## A worked example: biaxial strain in the (001) plane and the density of HfSi5N8 (Pm)

For HfSi5N8 (Pm), we look for the biaxial strain in the (001) plane that gives a density of 4.477 g/cm³ (within 0.009 g/cm³). Calculations with PBEsol in VASP will tell us. Keep in mind that we cannot pick any setting we like. Runs exist for 0, +1.2, +2.4 and +3.6 % and nothing else.

Our starting point is +2.4 %. There the value is 4.350 g/cm³.
We are too low at the moment. Recall that stretching a crystal usually lowers its density. This points us to +1.2 %, which gives 4.410 g/cm³.
Draw a straight line through the last two runs. It reaches the target at about −0.1 %. The nearest available setting is 0 %. It gives 4.475 g/cm³.
This is within the tolerance, and the search ends. In total we made three runs.